At what pressure does the lattice parameter c of Mg2AsBr (R3m) reach 20.789 Å, within 0.200 Å? Calculations with PBE in GPAW 26.7.0 are used to answer this. Calculations are available only at 0, 2, 4, 6 and 8 GPa.

The search begins at 8 GPa, with a result of 18.113 Å. So far the value is too low. The next setting, 6 GPa, is chosen on the side indicated by the fact that pressure usually shortens the lattice parameters, and it gives 18.733 Å.

Drawing a straight line through the last two results gives about −0.6 GPa for the target. We use 0 GPa, the nearest available setting, and obtain 21.278 Å. From a linear estimate through the last two points, the target lies at about 1.2 GPa. The run at the nearest available setting, 2 GPa, gives 20.131 Å. The search ends without a match. Settings 0 GPa and 2 GPa are neighbours and bracket 20.789 Å, yet both results fall outside the tolerance. The nearest result is 21.278 Å, from 0 GPa, and a straight line between the two gives the target at roughly 0.9 GPa.